Here, PET-OMat-S calculations in UPET 0.3.1 locate the strain along [110] under uniaxial stress that gives Fe2Co3Cu3 (P-4m2) a density of 8.656 g/cm³ to within 0.007 g/cm³. Only the settings -2, -1, 0, +1 and +2 % are available for this search.

The search begins at +1 %, which yields 8.683 g/cm³.

The value so far is too high. Since stretching a crystal usually lowers its density, the search moves to +2 %, which gives 8.652 g/cm³. This meets the target of 8.656 g/cm³ within the tolerance, so no further run follows.